Our question concerns Sb2Se3 (sheet): what share of Sb replaced by Ge brings its film height to 5.882 Å, give or take 0.020 Å? To find out, we run PET-OMat-S calculations in UPET 0.3.1. The set of possible settings is fixed: runs can be made at 0, 4.17, 6.25 and 12.5 %, but not at any other value.

At 4.17 %, where we start, the calculation gives 5.656 Å. The value lies below the target. Since one run does not show the direction, we try 12.5 % next, which gives 5.887 Å. This meets the target of 5.882 Å within the tolerance, and the search is complete. Interpolated between the runs, the setting for exactly 5.882 Å comes out at around 12.32 %.